# A search through crystals that contain germanium for a specific maximum instantaneous d-shell moment

We have 12 crystals that contain germanium and want the one whose maximum instantaneous d-shell moment is 1.246 μB, give or take 0.100 μB. Each candidate is calculated separately with PBEsol+DMFT in w2dynamics 1.1.5 on the bands of Quantum ESPRESSO 7.5. Before these calculations, the structures had been relaxed with a different method, r2SCAN. DMFT describes the paramagnet at 600 K.

The maximum lasting d-shell moment of every candidate is available from previous calculations, listed below.

| candidate | max. lasting moment of a d shell (μB) |
|---|---|
| Ga2Ni9Ge (P-3m1) | 0.2 |
| Pd4SiGe (P4/mmm) | 0.0 |
| TiNbSi3Ge (C2) | 0.0 |
| TiVGe (I4/mmm) | 0.2 |
| Mn2AlCo4Ge (P4/mmm) | 3.4 |
| AlCoGe (P4_2/mmc) | 0.1 |
| NiGe (P6/mmm) | 0.1 |
| ScRhGe (P-62m) | 0.0 |
| MnCoGe (P6_3/mmc) | 3.1 |
| Fe4Co2SiGe (P-4m2) | 2.5 |
| Fe3Ge (P6_3/mmc) | 1.6 |
| Ru2SiGe (P2_1) | 0.0 |

For crystals that contain germanium, previous results suggest that the maximum lasting d-shell moment and the maximum instantaneous d-shell moment tend to rise together. So a candidate with a larger maximum lasting d-shell moment is likely to have a larger maximum instantaneous d-shell moment as well. The calculation for Mn2AlCo4Ge, the first candidate, gives 3.556 μB. To bring the value down, the next candidate needs a smaller maximum lasting d-shell moment. That is AlCoGe, with 0.1 μB, which gives 1.308 μB. So this crystal is the one, found after two runs.